The question was which biaxial strain in the (010) plane brings the mean nearest-neighbour distance of Mg6ZnCdO8 (P2/m) to 2.1322 Å, give or take 0.0006 Å. I answered it with vdW-DF-C09 runs in SIESTA. The calculations can only be done at 0, +0.5, +1 and +1.5 %, so those are the values to pick from.

At +0.5 %, the result was 2.1283 Å. So far the value is too low. Since stretching a crystal usually moves its atoms apart, the next setting should be +1.5 %. It gives 2.1355 Å. Drawing a straight line through the last two points gives about +1.04 %. The closest I could run was +1 %, which gave 2.1319 Å. This lies within the tolerance of the target. The search took three runs.